Among 15 films that contain magnesium, one is sought whose work function equals 5.228 eV, to within 0.080 eV. Candidates are calculated one after another with PBE, using VASP. For each candidate the mean nearest-neighbour distance is known from prior calculations, as set out below.

```
candidate	crystal structure	film	mean nearest-neighbour distance (Å)
MgHg2(110)	I4/mmm	8.3 Å	2.980
MgCu2O3(010)	Pmmn	14.3 Å	1.962
MgB2(11-20)	P6/mmm	6.2 Å	1.898
Mg2Zn(101)	I4/mmm	12.4 Å	2.857
CaMg2Sn2S5(100)	I4/mmm	6.0 Å	2.643
Mg4ZnPd(100)	C2/m	5.1 Å	2.793
Mg3Zn2Cu3O8(100)	–	8 Å, Cu at the surface	2.078
SrMg(110)	CsCl type	11.8 Å	3.494
Li5Mg6Al9(100)	–	10 Å, Mg at the surface	2.799
Mg3Au(0001)	P-3c1	4.3 Å	2.749
MgTe2(111)	Pa-3	4.1 Å	2.741
MgIn3Ag2(101)	–	9 Å, Mg at the surface	2.836
MgAl2(100)	Cmcm	4.2 Å	2.879
MgHf(11-20)	WC type	6.1 Å	2.932
Mg2Ag5(001)	C2/m	13.2 Å	2.867
```

The choice of candidates rests on earlier findings for films that contain magnesium, according to which their mean nearest-neighbour distances and work functions mostly vary in opposite directions.

The first calculation concerns MgTe2(111) and yields a work function of 4.729 eV.

As the result is too low, CaMg2Sn2S5(100) is chosen next, its mean nearest-neighbour distance of 2.643 Å being smaller. It produces 3.977 eV.

The result for CaMg2Sn2S5(100) moved away from the target, contrary to the rule of thumb, which shows that the mean nearest-neighbour distance does not determine the outcome alone. The search continues nonetheless. Since the value falls short of the target, the search turns to a crystal with a smaller mean nearest-neighbour distance, namely MgCu2O3(010) (1.962 Å). The result is 5.474 eV.

Joining the last two results by a straight line indicates a mean nearest-neighbour distance of roughly 2.074 Å for the target. The nearest remaining candidate is Mg3Zn2Cu3O8(100) (2.078 Å), which gives 5.208 eV.

This crystal thus satisfies the condition of the search, which ends here.